We search for the strain along [0001] under uniaxial stress that brings the density of Si3Ge3N8 (P-6) to 4.236 g/cm³, with a tolerance of 0.005 g/cm³. Each run uses PBE in VASP 6.6.1. The calculations can be set up for the following settings and no others: -2, -1, 0, +1 and +2 %.

The first run, at −2 %, gives 4.291 g/cm³.

The value so far is too high. Since stretching a crystal usually lowers its density, the next run uses −1 %. It gives 4.263 g/cm³.

From the last two runs, a linear estimate gives roughly 0.0 %. The nearest setting is 0 %, with a result of 4.236 g/cm³.

This falls within the tolerance. The search is complete after three runs.